Choice of thickness of a film with (110) faces for a target minimum direct gap of InAs (zinc blende)

Target: a minimum direct gap of 1.86 eV for InAs (zinc blende), within 0.06 eV. The thickness of a film with (110) faces is varied, and each run is calculated with r2SCAN in VASP 6.6.1. Results can be obtained for 4.3, 8.6, 12.9 and 17.2 Å, but not for intermediate or other settings.

The first run, at 12.9 Å, gives 0.87 eV. This lies below the target. To find the direction, a second run is made at 17.2 Å, which gives 0.72 eV.

That step led away from the target. Reversing to 8.6 Å gives 1.16 eV. The change went the right way but fell short, so the next run is at 4.3 Å, giving 1.89 eV. The result is within tolerance, which ends the search after four runs.

All runs described above, in the order performed:

```
thickness (Å)  minimum direct gap (eV)
12.9                              0.87
17.2                              0.72
8.6                               1.16
4.3                               1.89
```